Using VASP at the PBEsol level, we searched for the biaxial strain in the (001) plane giving SrLi2Nb2O7 (I4/mmm) a strain normal to the plane of −3.9 %, within 0.4 %. Only -3, -1.5, +1.5 and +3 % can be used as settings for the runs.

Starting at −1.5 %, we obtain 2.2 %.

The current value is too high. As a crystal that is stretched in a plane usually gets thinner across it, +3 % is the sensible next step, and it gives −3.8 %. Close enough to −3.9 %, so the search is complete.